This section follows a search through 10 crystals that contain oxygen for a density of 6.6 g/cm³, with a tolerance of 0.1 g/cm³, where each candidate was calculated in turn with SevenNet-0 in SevenNet.

The mean atomic mass, already known for each candidate, is listed in the following table.

```
candidate            mean atomic mass (u)
YScGa2O6 (P2_1/c)                    36.9
Ba2TiTaO6 (Fm-3m)                    59.9
Ca2LuRuO6 (C2/m)                     45.2
TiSn3O6 (P4/mmm)                     50.0
Ca3Ta4SnO14 (R-3m)                   53.9
Ca2Ga2O5 (Ima2)                      33.3
CdSiO3 (R-3)                         37.7
LaInAg2Se2O2 (P4mm)                  82.4
YInO3 (R3c)                          50.3
HfGe2SnO8 (Cmmm)                     47.5
```

Earlier results for crystals that contain oxygen show that those with a higher mean atomic mass mostly have a higher density, and this guided the choice of candidates. The search begins with YScGa2O6, which gives a density of 5.1 g/cm³. Being too low, the result leads to Ba2TiTaO6, a candidate with a higher mean atomic mass of 59.9 u. Its calculation gives 7.3 g/cm³. Drawing a straight line through the last two points gives a mean atomic mass of roughly 52.6 u for the target, and the nearest remaining candidate, Ca3Ta4SnO14 (53.9 u), yields 6.6 g/cm³. This is the crystal that was sought, and the search ends here.